## Screening crystals of space group C2/m for a target effective hole mass

The task is to find, among 14 crystals of space group C2/m, a crystal whose effective hole mass is 1.599 mₑ to within 0.100 mₑ. The effective hole mass is computed with r2SCAN in VASP, one crystal after another. Keep in mind that the geometries come from a PBE relaxation carried out beforehand. The table below lists the minimum direct gap for each candidate, taken from earlier calculations.

| candidate | minimum direct gap (eV) |
|---|---|
| Y6TaNbO14 | 3.455 |
| Li3SbAs2O6 | 0.864 |
| Mg4ZnO5 | 4.455 |
| BaTi2O5 | 2.799 |
| LaLuTl2S4 | 2.038 |
| TiSiSn2O8 | 2.240 |
| AgAu3S2 | 0.714 |
| Bi4TeSeO4 | 0.380 |
| Sc4GaN5 | 1.681 |
| Ba4TaGaO8 | 3.669 |
| YSc2N3 | 0.936 |
| Mg4ZnSe5 | 1.790 |
| Sc4InN5 | 1.698 |
| Sc4AlN5 | 1.726 |

Among crystals of space group C2/m, a larger minimum direct gap has so far mostly gone with a larger effective hole mass. This guides the choice of the next candidate.

We start with Mg4ZnSe5 and obtain 0.552 mₑ. As the value falls short of the target, the next candidate is chosen with a larger minimum direct gap. This is BaTi2O5 (2.799 eV), which yields 3.639 mₑ. Drawing a straight line through the last two results, we expect the target at a minimum direct gap of roughly 2.132 eV. We take LaLuTl2S4 (2.038 eV) and obtain 0.418 mₑ. Fitting a straight line to the last two results points to a minimum direct gap of about 2.317 eV. The nearest candidate left is TiSiSn2O8 with 2.240 eV, and we find 1.667 mₑ. We have found the crystal we were looking for, after four runs.